Which of 10 crystals that contain nitrogen has a band gap of 5.28 eV, within 0.20 eV? Band gap is calculated for one candidate at a time with PBE0@PBE in GPAW 26.7.0. All structures had been relaxed beforehand using PBEsol.

The following table lists the known mean atomic mass of each candidate.

```
candidate,structure,mean atomic mass (u)
YNbSN2,P-6m2,48.4
Sn3N4,Fd-3m,58.9
PbCN2,R-3m,61.8
GaPN2O,Cm,28.9
MgPbN2,R-3m,64.9
ZnSnN2,Pna2_1,53.0
AlN,P6_3/mmc,20.5
GaIn2BN4,Pm,45.8
AlBN2,Cm,16.5
AlNO4,P2_1,17.5
```

The choice of the next candidate follows a trend seen in earlier results for crystals that contain nitrogen: a higher mean atomic mass mostly comes with a smaller band gap.

YNbSN2 is calculated first. Result: 1.80 eV.

Since the value is below the target, AlN is chosen for its lower mean atomic mass (20.5 u). Result: 5.34 eV.

Search complete: this crystal meets 5.28 eV.